A search over the pressure for a target change in volume per atom of Ba2SrZr2SnO9 (P3m1)

We seek the pressure at which Ba2SrZr2SnO9 (P3m1) has a change in volume per atom of -4.635 %. A deviation of 0.300 % is accepted. The change in volume per atom is calculated with PET-OMat-S+D3(BJ), using UPET. Only the settings 4, 8, 12 and 16 GPa can be computed. Values between them are not available.

A first calculation at 4 GPa yields -2.447 %. The value from the first run is too high. That run used the outermost setting, so nothing lies further in that direction. We therefore turn to 12 GPa, and obtain -6.540 %. Drawing a straight line through the last two points, we expect the target near 8.3 GPa. The run at 8 GPa, the nearest setting, gives -4.600 %. This lies within the tolerance of the target, so the search ends.